Among 8 crystals that contain gallium, we look for one with a band gap of 2.06 eV, within 0.05 eV, calculating each candidate separately with rMGGAC in VASP 6.6.1. Structural relaxation was done beforehand, with r2SCAN. Each candidate is listed here with its mean atomic mass, which needs no new calculation.

```json
[
  {"candidate": "GaSb (wurtzite)", "mean atomic mass (u)": 95.74},
  {"candidate": "GaInP2 (P-4m2)", "mean atomic mass (u)": 61.62},
  {"candidate": "GaCuHg2S4 (I-4)", "mean atomic mass (u)": 82.84},
  {"candidate": "GaAs (wurtzite)", "mean atomic mass (u)": 72.32},
  {"candidate": "GaAlN2 (I-42d)", "mean atomic mass (u)": 31.18},
  {"candidate": "GaP (zinc blende)", "mean atomic mass (u)": 50.35},
  {"candidate": "Ga4SbAsP2 (I-42m)", "mean atomic mass (u)": 67.19},
  {"candidate": "GaAlP2 (I-42d)", "mean atomic mass (u)": 39.66}
]
```

Within crystals that contain gallium, those with a higher mean atomic mass have mostly shown a smaller band gap in earlier results, and this guides the search. The first candidate is Ga4SbAsP2, and its band gap comes out as 1.55 eV. To bring the value up, the search moves to a lower mean atomic mass. With 61.62 u, GaInP2 is chosen, and it gives 2.08 eV. The result is close enough to 2.06 eV, so this crystal is the one the search was looking for.